The target is a volume per atom of 19.85 Å³ for Zn5SeS4 (R3m), with a tolerance of 0.09 Å³. We vary the pressure and calculate each setting with Stillinger-Weber in LAMMPS 22 Jul 2025. We can run the calculation at 0, 3, 6 and 12 GPa, and at no other setting.

The search begins at 6 GPa, with a result of 19.33 Å³. The result so far is too low, and pressure lowers the volume per atom. On that basis the search continues with 3 GPa, which returns 19.80 Å³. The result lies within the tolerance, which completes the search after two runs.